Selecting the pressure for a given mean nearest-neighbour distance in BaNbAl2O6 (I-42m)

For BaNbAl2O6 (I-42m), the pressure is to be found at which the mean nearest-neighbour distance equals 2.0161 Å within 0.0010 Å. To this end, a series of calculations is performed in CP2K 2026.2 with PBEsol. Runs were possible at 0, 2, 4 and 6 GPa only, and the discussion below is confined to these settings.

Beginning at 0 GPa, the first run returns 2.0251 Å.

At 4 GPa, the calculation gives 2.0135 Å. This setting was selected because the preceding value was too high and because pressure usually brings the atoms closer together.

As the target is enclosed by the results at 0 GPa and 4 GPa, the search continues at 2 GPa, which lies within this interval, and gives 2.0192 Å.

Although the target of 2.0161 Å falls between the results obtained for 2 GPa and 4 GPa, which are neighbouring settings, neither result lies within the tolerance. Of the two, 4 GPa comes closest, giving 2.0135 Å. A straight line drawn between the two results would meet the target at roughly 3.1 GPa.